Screening zirconium-doped crystals for a given change in volume per atom

We search 16 zirconium-doped crystals for a change in volume per atom of -0.49 %, within 0.08 %. Each candidate is calculated in turn with PET-OMat-S in UPET 0.3.1.

The table below gives the distance to the site's neighbours of every candidate. These values come from earlier calculations.

| candidate | crystal structure | defect | mean distance to neighbours (Å) |
|---|---|---|---|
| WMoN2 | P6_3/mmc | Zr-doped, cell of 32 atoms | 2.28 |
| TaNO | P2_1/c | Zr-doped, cell of 24 atoms | 2.19 |
| Ta4CN | P-3m1 | Zr-doped, cell of 24 atoms | 2.26 |
| GaIn3O6 | R3 | Zr-doped, cell of 40 atoms | 2.15 |
| HfMo2 | cubic Laves | Zr-doped, cell of 24 atoms | 3.18 |
| LaTaO4 | P2_1/c | Zr-doped, cell of 24 atoms | 2.11 |
| CaPt5 | P6/mmm | Zr-doped, cell of 36 atoms | 3.37 |
| Ta2O5 | Cmmm | Zr-doped, cell of 28 atoms | 2.09 |
| BiFeO3 | R3c | Zr-doped, cell of 40 atoms | 2.11 |
| Ti3Ta3Al2C4 | P-3m1 | Zr-doped, cell of 48 atoms | 2.29 |
| TaNbO5 | Pmm2 | Zr-doped, cell of 28 atoms | 2.18 |
| W3Si5Ge | Fmm2 | Zr-doped, cell of 27 atoms | 2.71 |
| HfTiSi4 | Amm2 | Zr-doped, cell of 54 atoms | 2.80 |
| ScRu | CsCl type | Zr-doped, cell of 32 atoms | 2.77 |
| BaTiO3 | cubic perovskite | Zr-doped, cell of 40 atoms | 2.10 |
| BaSnO3 | cubic perovskite | Zr-doped, cell of 35 atoms | 2.11 |

For zirconium-doped crystals, a larger distance to the site's neighbours mostly goes with a smaller change in volume per atom. The search uses this trend to pick candidates. The first candidate is Zr-doped HfMo2. Its change in volume per atom comes out at 0.23 %. Since the result is too high, Zr-doped CaPt5 comes next. Its distance to the site's neighbours of 3.37 Å is larger. The calculation gives -0.44 %. This crystal meets the target of -0.49 %. No more candidates need testing.